Calculations with r2SCAN in VASP 6.6.1 locate the biaxial strain in the (001) plane at which the mean nearest-neighbour distance of LaNbAlPbO6 (F-43m) comes to 2.0654 Å, accepting a deviation of 0.0030 Å. We compute this quantity only at -4.5, -3, -1.5 and 0 %.

We start at 0 % and obtain 2.0865 Å. The value so far is too high. Since stretching a crystal usually moves its atoms apart, the next run uses -3 %, which gives 2.0459 Å. Drawing a straight line through the two latest results places the target at about -1.6 %. At the nearest setting, -1.5 %, we find 2.0658 Å. The result meets the tolerance, and no further runs are needed.